The aim is to locate the share of Rb replaced by K for which the volume per atom of RbTiPBr2 (P-6m2) comes to 28.5 Å³ within 0.1 Å³, using PBEsol in GPAW 26.7.0. Only 0, 33.3, 66.7 and 100 % are available as settings for the runs.

At 100 %, the first result is 27.7 Å³. The first run used the setting at the very end of the range, and its result was too low, so the search continued with the settings on the only side left, beginning with 33.3 %. It gave 28.5 Å³. That falls within the tolerance, so no further runs are needed.